Among 15 crystals of three elements, I looked for one with a maximum zone-centre phonon frequency without LO shift of 529 cm⁻¹, within 20 cm⁻¹, calculating one at a time with rVV10 in the unnamed code. Each candidate's mean atomic mass was known in advance:

| candidate | structure | mean atomic mass (u) |
|---|---|---|
| WMoTe4 | Cmm2 | 132 |
| NbSbS4 | P-6m2 | 57 |
| BeSnS2 | P-6m2 | 48 |
| MoTeSe | Pmn2_1 | 101 |
| Cu2ReCl6 | R-3 | 58 |
| ZrSeS | P2/m | 67 |
| WMoO6 | Pm | 47 |
| WMoS6 | Amm2 | 59 |
| Sn3SeS5 | R3 | 66 |
| BiTeBr | P6_3mc | 139 |
| Hf3SeS5 | R3 | 86 |
| CrSBr | Pmmn | 55 |
| WTeS | P-6m2 | 114 |
| BeHgS2 | P-6m2 | 68 |
| AlSiTe3 | P-31m | 88 |

To choose, I relied on what earlier results show for crystals of three elements: where the mean atomic mass is higher, the maximum zone-centre phonon frequency without LO shift is mostly lower.

ZrSeS came first and gave 300 cm⁻¹. Too low, so I picked WMoO6, whose mean atomic mass of 47 u is lower. Its result was 1001 cm⁻¹. Drawing a straight line through the last two points suggests a mean atomic mass of roughly 60 u. The closest remaining candidate is WMoS6, at 59 u, which gave 517 cm⁻¹. That puts it within the tolerance, so I stopped the search with this crystal.